The task is to find, among 16 tin-doped crystals, one whose substitution energy is 1.903 eV to within 0.200 eV. Each candidate is calculated separately with r2SCAN+D3(BJ)-ATM in the unnamed plane-wave code. From earlier calculations we know the change in volume per atom of each candidate. These values are collected below.

```
candidate     crystal structure                                                               defect  change in volume (%)
Al5In2As4P3                 R3m                                           Sn-doped, cell of 42 atoms                  1.84
Ga6In2Sb3As5               P3m1                                           Sn-doped, cell of 48 atoms                 −0.29
Mg2GeO4                  spinel                                           Sn-doped, cell of 56 atoms                  1.54
LaVO4                    P2_1/c                                           Sn-doped, cell of 24 atoms                  2.96
VCu3S4                    P-43m                                           Sn-doped, cell of 32 atoms                  2.11
ZnCu2SiTe4                I-42m                                           Sn-doped, cell of 32 atoms                  0.01
PdBi2                    I4/mmm  Sn-doped, −1.2% biaxial strain in the (001) plane, cell of 27 atoms                 −0.41
ZnS                      P6_3mc                                           Sn-doped, cell of 32 atoms                  2.55
Sc4In3N7                   C2/m                                           Sn-doped, cell of 28 atoms                 −0.34
ZnGeSb2                   I-42d                                           Sn-doped, cell of 32 atoms                 −0.10
ZrO2                   P4_2/nmc                                           Sn-doped, cell of 48 atoms                  0.37
Hf4CN2                    I-4m2                                           Sn-doped, cell of 35 atoms                  0.97
RuP3                        P-1                                           Sn-doped, cell of 48 atoms                  1.70
Mg2TaN3                    C2/m                                           Sn-doped, cell of 36 atoms                  0.90
GaInN2                       Cm                                           Sn-doped, cell of 36 atoms                  2.26
Sc2Ge2O7                   C2/m                                           Sn-doped, cell of 33 atoms                  1.85
```

Earlier results for tin-doped crystals show that those with a larger change in volume per atom mostly have a higher substitution energy. This guides the choice.

The search starts with Sn-doped ZnGeSb2, which gives 0.527 eV.

To bring the value up, we pick a crystal whose change in volume per atom is larger: Sn-doped ZrO2, at 0.37 %. The result is 6.015 eV.

From a straight line through the two latest results, we expect the target near a change in volume per atom of 0.02 %. The nearest remaining candidate is Sn-doped ZnCu2SiTe4, with 0.01 %, which gives 1.789 eV.

No further crystals need to be checked, since this one is within the tolerance of the target.